Of 10 crystals that contain aluminium, which reaches a maximum zone-centre phonon frequency without LO shift of 654 cm⁻¹, within 20 cm⁻¹? Calculations with MACE-MPA-0+D3(BJ) in MACE answer this, one candidate at a time.

Earlier calculations give the mean nearest-neighbour distance for each candidate, as follows.

| candidate | structure | mean nearest-neighbour distance (Å) |
|---|---|---|
| Mg4NbAlO8 | I-4 | 1.86 |
| AlBiO3 | R-3 | 1.95 |
| Al4SbAsP2 | P-42m | 2.42 |
| ScAlGa2O6 | Cm | 1.91 |
| AlInSbAs | Pmm2 | 2.57 |
| AlInSbP | R3m | 2.47 |
| Al3InO6 | Cm | 1.86 |
| NbAlSi2O8 | I-4m2 | 1.69 |
| Al3SbAs2 | Pm | 2.48 |
| AlIn2AsP2 | P3m1 | 2.49 |

Earlier results for crystals that contain aluminium show that a larger mean nearest-neighbour distance mostly goes with a lower maximum zone-centre phonon frequency without LO shift. This guides the choice of candidates.

The first candidate is Mg4NbAlO8, with a maximum zone-centre phonon frequency without LO shift of 794 cm⁻¹. This is too high, so the next candidate has a larger mean nearest-neighbour distance: AlBiO3, with 1.95 Å. It gives 662 cm⁻¹. That is close enough to the target, and this crystal is the one looked for.